There are 14 crystals that contain germanium to choose from. The target is a band gap of 1.62 eV, with a tolerance of 0.20 eV. The candidates are calculated one after another with GLLB-SC in GPAW 26.7.0. Before these calculations, all structures were relaxed with PBEsol.

The mean atomic mass is already known for every candidate. It is listed in the table below.

```
candidate  structure  mean atomic mass (u)
Si2GeC3       P6_3mc                    27
Hf3Ge3N8         P-6                    62
Si3Ge3N8          R3                    30
GeSn5N8           Pm                    56
HfSi2GeO8       Imm2                    36
ZrGeO4         P-4m2                    38
SiGeO4            C2                    27
TiGe2O6         C222                    32
Ti2GeO6         C222                    29
SiGe5           Imm2                    65
GeSe             R3m                    76
MgTiGeO5        Amm2                    28
TiGe3O8         Immm                    33
CdGePbSe4        I-4                   101
```

Among crystals that contain germanium, a higher mean atomic mass mostly goes with a smaller band gap. This is known from earlier results. It helps us choose the next candidate.

I started with SiGe5. The calculation gives 0.64 eV.

The value lies below the target. A crystal with a lower mean atomic mass is therefore next. This is GeSn5N8, at 56 u. The result is 1.41 eV.

This is too low. The next choice is ZrGeO4, which has a lower mean atomic mass of 38 u. Its result is 2.84 eV.

After three runs, no matching crystal was found. The search rule and the earlier results set the expected mean atomic mass between 38 u and 56 u. However, no untried candidate has a mean atomic mass in this interval. The nearest result belongs to GeSn5N8, with a value of 1.41 eV.